**Finding the biaxial strain in the (001) plane at which HfCo2Si2 (I4/mmm) reaches a target density of states near the Fermi level**

Here the task is to tune the biaxial strain in the (001) plane until the density of states near the Fermi level of HfCo2Si2 (I4/mmm) is 0.43 states/eV per atom, within 0.01 states/eV per atom. The runs are done with LDA (VWN) in FLEUR. The structures used here come from an earlier relaxation with PBEsol. Keep in mind that runs exist for -2.4, -1.2, 0, +1.2 and +2.4 % only.

At 0 %, the first calculation gives 0.51 states/eV per atom. Too high so far. Since one run says nothing about the direction, we add a run at -1.2 %. It gives 0.45 states/eV per atom. We are closer now, but still short of the target. Going further to -2.4 % gives 0.43 states/eV per atom. That meets the target of 0.43 states/eV per atom within the tolerance, and the search ends.